Search for the pressure that gives In2AsP (P-4m2) a target lattice parameter a

The question is at which pressure the lattice parameter a of In2AsP (P-4m2) reaches 4.2736 Å, within 0.0050 Å. Calculations with PBE in VASP 6.6.1 answer it. Only the settings 0, 1, 2 and 4 GPa are available for runs.

At 0 GPa, the first run gives 4.2963 Å. Status: the value is too high. Known relation: pressure usually shortens the lattice parameters. Next setting: 1 GPa. Result: 4.2707 Å.

This matches the target of 4.2736 Å closely enough. The search ends. Interpolating between the runs gives about 0.89 GPa for exactly 4.2736 Å.